Goal: a lattice parameter c of 7.94 Å (within 0.03 Å) for Ca3H2I4 (I4/mmm), to be reached by adjusting the pressure. All runs used r2SCAN in VASP 6.6.1. Only the settings 0, 1.5, 3 and 6 GPa were available for runs.

Run 1 was made at 0 GPa and gave 8.60 Å. So far the result was too high. It is known that pressure usually shortens the lattice parameters. On that basis 1.5 GPa was chosen next. It gave 8.37 Å. A linear estimate placed the target at about 4.3 GPa. The run was made at 3 GPa instead, as the nearest possible setting, and gave 8.19 Å. A straight line through the last two runs reached the target at about 5.1 GPa. The nearest available setting was 6 GPa, which gave 7.93 Å. The result lay within the tolerance, so the search stopped there.